The question is at which biaxial strain in the (001) plane the mean nearest-neighbour distance of SiGe2C (P-4m2) reaches 2.1248 Å, within 0.0020 Å. I answered it with PBEsol calculations in GPAW. The setup allows runs at -2, -1, 0, +1 and +2 % and at no other settings.

I started at 0 %, which gives 2.1462 Å. The value so far is too high. Since stretching a crystal usually moves its atoms apart, the next run was -2 %, which gave 2.1253 Å. This lies within the tolerance of the target, which ends the search.